**Searching crystals that contain selenium for a chosen volume per atom**

Among 11 crystals that contain selenium, we looked for a crystal whose volume per atom came to 26.194 Å³, to within 0.300 Å³, running r2SCAN+D3(BJ) in the unnamed code for one candidate at a time.

The table below gave the mean atomic mass of each candidate, known before the search started.

```
candidate,mean atomic mass (u)
ZrHfSe6 (P-1),92.94
Zr3TiSe8 (Pmm2),79.44
TaMo3Se8 (Cm),91.71
Se3C4N5 (P-1),29.58
NbSnSeS3 (Cm),64.46
HfSeS (C2/m),96.51
Ga3In3Te4Se2 (Cm),101.83
MgZnCd2Se4 (I-4),78.80
GaSe (C2/m),74.35
Zn2SeS (P3m1),60.45
Zn5CdTe5Se (P3m1),96.36
```

Earlier work on crystals that contain selenium had shown that a higher mean atomic mass mostly meant a larger volume per atom, so we chose accordingly.

1. The first candidate was NbSnSeS3, and its volume per atom came out as 23.063 Å³.
2. The value was too low. Next came Zr3TiSe8, a crystal with a higher mean atomic mass (79.44 u), and it gave 26.035 Å³.

That matched the target of 26.194 Å³, and the search ended after two runs.